# Finding the biaxial strain in the (010) plane that gives ZrTi3O8 (Cmmm) a chosen minimum direct gap

The task is to find the biaxial strain in the (010) plane at which ZrTi3O8 (Cmmm) has a minimum direct gap of 2.063 eV, to within 0.004 eV. The calculations use PBE in VASP 6.6.1. Only the following settings are available for runs: -2.4, -1.6, -0.8 and 0 %.

A first calculation at 0 % yields 2.035 eV.

An initial calculation at the limit of the range gave a value below the target. Only settings in one direction are therefore left, and -0.8 % follows with 2.064 eV. The value falls within the tolerance, so no further runs are needed. In all, the search took two runs.